Which of 10 crystals that contain silver has a maximum zone-centre phonon frequency without LO shift of 304.71 cm⁻¹, within 20.00 cm⁻¹? The maximum zone-centre phonon frequency without LO shift is calculated for one candidate at a time with r2SCAN in the unnamed code. The mean atomic mass of each candidate is already known and is listed below:

| candidate | mean atomic mass (u) |
|---|---|
| ZnCuAgGeS4 (I-4) | 55 |
| TiAg (P4/nmm) | 78 |
| Al5Ag (P2/m) | 40 |
| InAgAuSb (P3m1) | 135 |
| TiAlAg2 (P4/mmm) | 73 |
| YAgO2 (P6_3/mmc) | 57 |
| AgRu3 (P4/mmm) | 103 |
| AlAg (WC type) | 67 |
| TiGa2Ag (I-4m2) | 74 |
| Ag2SiO3 (Pmmn) | 49 |

Among crystals that contain silver, a higher mean atomic mass has mostly gone with a lower maximum zone-centre phonon frequency without LO shift in earlier results, and the search uses this as a guide. For the first candidate, YAgO2, the result is 650.03 cm⁻¹. That is too high, so a crystal with a higher mean atomic mass comes next: AgRu3, whose mean atomic mass is 103 u. It gives 202.16 cm⁻¹. Too low, so TiAg is tried next, with a lower mean atomic mass of 78 u. Its result is 301.37 cm⁻¹. With this result the target is met, and the search among the crystals is complete.